Task: find the share of Ni replaced by Pd at which YAlNi (P-62m) has a lattice parameter a of 7.00 Å (tolerance 0.02 Å). Calculations are run with r2SCAN+rVV10 in VASP. The available settings are limited to 0, 33.3, 66.7 and 100 %.

The search begins at 100 %, which gives 7.31 Å. The first run was made at an end of the available range and gave a value that was too high, so only settings on one side remain. 66.7 % was run next and gave 7.22 Å.

Further in the same direction, at 33.3 %, a value of 7.01 Å is found. The result lies within the tolerance of the target, so the search was ended after three runs.